**Finding the biaxial strain in the (110) plane that gives Ga2Pt (antifluorite) the wanted Fermi velocity**

For Ga2Pt (antifluorite) I looked for the biaxial strain in the (110) plane that gives a Fermi velocity of 9.748 ×10⁵ m/s, accepting a deviation of up to 0.020 ×10⁵ m/s. The calculations were done with PBE in CP2K. I can run the calculation at -2, -1, 0, +1 and +2 % and at no other setting.

A first calculation at -2 % yields 9.805 ×10⁵ m/s. The first run was at the end of the setting range, and its value was too high. With only one direction left, I moved to -1 %, which gave 9.759 ×10⁵ m/s. The result is within tolerance of the target, so no further runs are needed. Total: two runs.